Which of 13 crystals that contain vanadium has a density of 4.5 g/cm³, within 0.2 g/cm³? The density is calculated with SevenNet-l3i5 in SevenNet for one candidate at a time. The mean atomic mass of each candidate is already known and is listed below.

| candidate | structure | mean atomic mass (u) |
|---|---|---|
| Hf3VO8 | C2/m | 60 |
| TaNbVMoS8 | Pmmm | 56 |
| HfVNi2 | P4/mmm | 87 |
| V3As | Pm-3n | 57 |
| Ba2VInO6 | Fm-3m | 54 |
| VWC | P3m1 | 82 |
| YVSi2 | Pmc2_1 | 49 |
| Hf2V2Si3Ge | Pm | 77 |
| SrVN2 | P2_1/c | 42 |
| TiVPb2O6 | P4/mmm | 61 |
| VMn3N | Pm-3m | 46 |
| TaV2 | cubic Laves | 94 |
| VZn4AlO8 | P2/m | 33 |

Earlier results for crystals that contain vanadium show that those with a higher mean atomic mass mostly have a higher density. This relation guides the choice among the candidates.

1. First, HfVNi2 is calculated. Its density comes out as 10.2 g/cm³.
2. Since the value is too high, SrVN2 is chosen next for its lower mean atomic mass of 42 u. It yields 4.5 g/cm³.

It is thus the crystal that was looked for.